# The lattice parameter a of TlGeN2 (P6_3/mmc) as a function of pressure, with a search for a target value

Using PET-MAD-S 1.6 in UPET 0.3.1, I searched for the pressure that gives TlGeN2 (P6_3/mmc) a lattice parameter a of 3.49 Å, within 0.01 Å. The available settings are 0, 1.5, 3 and 6 GPa, and I have no runs between them.

The first run, at 0 GPa, gives 3.58 Å.

The value so far is too high. Since pressure usually shortens the lattice parameters, I moved to 3 GPa, which gave 3.51 Å.

The last step helped but not enough, so I go on to 6 GPa, which gives 3.46 Å.

I could not find a setting within the tolerance. 3 GPa and 6 GPa are adjacent settings whose results bracket 3.49 Å, yet both miss it. 3 GPa comes closest, at 3.51 Å. Interpolating linearly between them puts the target at about 4.2 GPa.